# A search for minimum direct gap among crystals that contain gallium

Target: a minimum direct gap of 1.005 eV, within 0.080 eV. Candidates: 10 crystals that contain gallium. Method: LDA in CP2K, one calculation per candidate. Here is the mean nearest-neighbour distance for each candidate, taken from earlier calculations.

| candidate | mean nearest-neighbour distance (Å) |
|---|---|
| Ga3As2P (P3m1) | 2.384 |
| GaInTe3 (Cmc2_1) | 2.665 |
| AlGaAg2Se4 (I-4) | 2.439 |
| AlGa2Sb3 (Imm2) | 2.625 |
| Al3GaH12 (R-3m) | 1.707 |
| Al2GaInSb4 (Pmm2) | 2.650 |
| AlGa2InP4 (Cm) | 2.364 |
| AlGa2As3 (P3m1) | 2.433 |
| AlGa2N3 (Imm2) | 1.894 |
| NaGaSeS (R3m) | 2.606 |

In earlier results for crystals that contain gallium, a smaller minimum direct gap mostly came with a larger mean nearest-neighbour distance, so the mean nearest-neighbour distance serves as a guide.

1. We start with Al3GaH12. Its minimum direct gap comes out at 2.952 eV.
2. The result is above the target. Moving to a larger mean nearest-neighbour distance, we try AlGaAg2Se4 (2.439 Å), which gives 0.568 eV.
3. Joining the last two results with a straight line suggests a mean nearest-neighbour distance near 2.305 Å. Among those left, AlGa2InP4 is nearest with 2.364 Å. It comes out at 1.194 eV.
4. The last two results, taken on a straight line, suggest a mean nearest-neighbour distance of roughly 2.387 Å. Nearest to that among the rest is Ga3As2P (2.384 Å), giving 0.732 eV.

The results so far, together with the search rule, narrow the wanted mean nearest-neighbour distance to between 2.364 Å and 2.384 Å. Unfortunately, no candidate left to try falls there, so the search ends here. The closest value we saw was 1.194 eV, for AlGa2InP4.